For Ga2In3P5 (I-4m2), we searched for the strain along [100] under uniaxial stress yielding a transverse strain of 0.559 % within 0.060 %, with each run calculated at the PET-MAD-S 1.6 level in UPET. Runs can be carried out only at -2.4, -1.2, +1.2 and +2.4 %, with no intermediate settings.

At +1.2 %, the initial run returns -0.308 %. With the current value too low, the choice of the next setting follows from the fact that a crystal that is stretched in one direction usually shrinks across it. Accordingly, -2.4 % is calculated next and yields 0.586 %. This agrees with the target of 0.559 % within the tolerance, and the search therefore ends here.